For Zn2Cd2Te3Se (R3m), I need the biaxial strain in the (0001) plane that brings the density to 5.705 g/cm³, within 0.010 g/cm³. The runs use PBE in VASP. I have no settings other than -3.6, -2.4, -1.2 and 0 % to work with.

I begin with 0 % and get 5.439 g/cm³. So far the result is too low. I know that stretching a crystal usually lowers its density. That points to -2.4 %, and there I got 5.617 g/cm³. Drawing a straight line through the last two results, I expect the target at about -3.6 %. At -3.6 %, the nearest setting, the result is 5.709 g/cm³. This result is within the tolerance, so no further runs are needed.